Screening crystals that contain rhodium for a chosen phonon-limited resistivity at 300 K

Among 11 crystals that contain rhodium, we look for a phonon-limited resistivity at 300 K of 12.4 μΩ cm within 0.4 μΩ cm. Candidates are run one after another, with PBEsol in the unnamed code. For each candidate, the Drude plasma energy is known from earlier calculations:

\begin{tabular}{lr}
\hline
candidate & Drude plasma energy (eV) \\
\hline
PtRh (P4/mmm) & 9.233 \\
Rh2Ru (Immm) & 7.706 \\
AgRhIr2 (P3m1) & 7.127 \\
PtRh3 (I4/mmm) & 8.964 \\
AlRh (NiAs type) & 6.634 \\
Ag2RhIr (P3m1) & 5.710 \\
RhRu5 (R32) & 7.212 \\
Rh5Mo (P-62m) & 5.295 \\
RhIr (R-3m) & 9.842 \\
SrRh2P2 (I4/mmm) & 4.356 \\
RhRu3 (P-6m2) & 7.517 \\
\hline
\end{tabular}

Earlier results for crystals that contain rhodium show that a higher Drude plasma energy mostly goes with a lower phonon-limited resistivity at 300 K. This guides the choice.

The search begins with SrRh2P2. The result is 31.8 μΩ cm. This is too high, so we pick a crystal with a higher Drude plasma energy: PtRh3, at 8.964 eV. It gives 5.7 μΩ cm. A straight line through the last two results puts the target at a Drude plasma energy of about 7.781 eV. Of the remaining crystals, Rh2Ru comes nearest (7.706 eV). It gives 7.5 μΩ cm. Too low. Next is AlRh, whose Drude plasma energy is lower, at 6.634 eV. The result is 9.0 μΩ cm. Below target. Ag2RhIr has a lower Drude plasma energy, 5.710 eV, and gives 12.6 μΩ cm. This is the crystal we wanted. We stop here.